### Search for a specific effective hole mass among crystals that contain scandium

To find an effective hole mass of 0.506 mₑ, within 0.080 mₑ, among 10 crystals that contain scandium, I ran optB86b-vdW calculations in VASP for one candidate after another. These values refer to structures relaxed beforehand with PBEsol.

From earlier calculations, the minimum direct gap is already available for all candidates:

```
candidate           minimum direct gap (eV)
LaScInBiO6 (Pm)                         2.1
ScInO3 (C2/m)                           3.0
YScInN3 (I4mm)                          0.7
ScInN2 (I4_1/amd)                       1.8
ScNbO4 (P-4m2)                          2.1
LaYScBiO6 (Pm)                          2.1
YScAlN3 (I4mm)                          0.5
La2ScAlO6 (P4/mmm)                      3.0
LaScAlBiO6 (Pm)                         2.1
LaScAl2O6 (I-42m)                       3.1
```

The choice of the next candidate is guided by earlier results for crystals that contain scandium, in which a larger minimum direct gap mostly coincided with a larger effective hole mass.

The first candidate is La2ScAlO6, with a calculated effective hole mass of 0.760 mₑ. That is too high, so the next candidate should have a smaller minimum direct gap: LaScInBiO6, at 2.1 eV. It gave 2.241 mₑ. The result for LaScInBiO6 moved away from the target, against the rule of thumb, so the minimum direct gap is evidently not all that counts. Since the result is above the target, I chose a crystal with a smaller minimum direct gap, namely YScAlN3 (0.5 eV), which gave 0.404 mₑ. A linear estimate from the last two points places the target near a minimum direct gap of 0.6 eV. The closest remaining candidate is YScInN3, at 0.7 eV, which yielded 0.390 mₑ. For YScInN3, the outcome departed from the target instead of approaching it, indicating that the minimum direct gap is only a rough guide. Since the result is below the target, I chose a crystal with a larger minimum direct gap, namely ScInN2 (1.8 eV), which gave 0.533 mₑ. With this result, the crystal sought has been found, after five runs.